# Screening crystals that contain aluminium by formation energy

Among 10 crystals that contain aluminium, we seek one whose formation energy is -2.874 eV/atom within 0.090 eV/atom, calculating candidates one by one with PBE in CP2K 2026.2.

Earlier calculations give the volume per atom of each candidate, as listed in the table below.

```
candidate  structure  volume per atom (Å³)
VAlO4        P-42_1m                 9.906
Zr2AlSb       Pmn2_1                21.482
ScAl3N4         P3m1                11.583
Al4SbAs2P         Cm                24.467
Ta4Al11Ni       C222                15.645
Al2O3            R-3                 9.198
Al2PN         Pmc2_1                14.997
Ta2Al3Ru3       Pmmm                15.186
ZnAlGe          P4mm                18.257
Al3Ga4P7         R3m                20.947
```

For crystals that contain aluminium, previous results indicate that the formation energy tends to be higher when the volume per atom is larger. This tendency informs which candidate is tried. For ZnAlGe, the first crystal calculated, the formation energy is 0.180 eV/atom. As the result exceeds the target, the next candidate should have a smaller volume per atom. Al2O3, with 9.198 Å³, yields -2.927 eV/atom. As the value lies within the tolerance of the target, this crystal is the one sought, found after two runs.